**Matching a set value of longitudinal speed of sound in a screen of crystals that contain oxygen**

Among 12 crystals that contain oxygen, one with a longitudinal speed of sound of 5.72 km/s, within 0.10 km/s, was sought. The longitudinal speed of sound was calculated for one candidate at a time with MACE at the MACE-MPA-0+D3(BJ) level. The table below gives the volume per atom of each candidate, as obtained in earlier calculations.

| candidate | volume per atom (Å³) |
|---|---|
| TiGeN2O (Cc) | 15.14 |
| BaHfAs2O8 (P-3m1) | 16.49 |
| BaTaSbO6 (F-43m) | 14.25 |
| AlGa5In2O12 (P1) | 11.42 |
| La2Si2O7 (P2_1/m) | 14.75 |
| LiTaNbAgO6 (R3) | 11.70 |
| MgZnSiGeO6 (Cc) | 11.21 |
| Ba3Hf2TiO9 (P-3m1) | 14.02 |
| LaScAl2O6 (R3) | 10.46 |
| Sc2AlGaO6 (R-3) | 10.19 |
| SrCaSn2O6 (Fm-3m) | 13.42 |
| Mg3Zn4CdO8 (Pm) | 12.50 |

In earlier results for crystals that contain oxygen, candidates with a larger volume per atom mostly showed a lower longitudinal speed of sound. The search is directed accordingly. Ba3Hf2TiO9 was calculated first, yielding a longitudinal speed of sound of 6.30 km/s. The value exceeds the target. Accordingly, TiGeN2O, whose volume per atom is larger at 15.14 Å³, was calculated next and yielded 4.71 km/s. A linear estimate from the last two results indicated a volume per atom of about 14.43 Å³. The nearest remaining candidate, BaTaSbO6 (14.25 Å³), yielded 6.79 km/s. A linear estimate from the last two results placed the target at a volume per atom of about 14.71 Å³. The nearest candidate left was La2Si2O7 (14.75 Å³), which gave 5.75 km/s. This crystal is therefore the one that was sought, and the search is ended.